Target effective electron mass in crystals that contain tellurium

Which of 11 crystals that contain tellurium has an effective electron mass within 0.009 mₑ of 0.142 mₑ? Candidates are calculated one by one with PBEsol in VASP 6.6.1. The band gap of each candidate is known from earlier calculations and is listed below.

| candidate | structure | band gap (eV) |
|---|---|---|
| Li2Al3AgTe6 | P31m | 0.354 |
| Na2Sb2Te3Se | Pm | 0.661 |
| Zn6Te5S | P31m | 1.061 |
| Zn3CdTe2Se2 | Pm | 0.556 |
| Cd4TeS3 | P-43m | 0.625 |
| In6TeO12 | R-3 | 1.155 |
| BaTeO4 | I4_1/a | 2.543 |
| Sr3PbTe4 | Pm-3m | 1.305 |
| Mg4Te2SeS | P-42m | 1.686 |
| Mg3ZnCd2Te6 | P31m | 1.296 |
| Mg4TeS3 | Pm-3m | 1.763 |

To steer the search, the trend from earlier results for crystals that contain tellurium is used. Where the band gap is larger, the effective electron mass is mostly larger as well.

The first candidate is BaTeO4, with an effective electron mass of 0.486 mₑ. The result is too high, so the next candidate has a smaller band gap: Na2Sb2Te3Se, at 0.661 eV. It gives 0.138 mₑ. The value falls inside the tolerance. This is the crystal the search was for.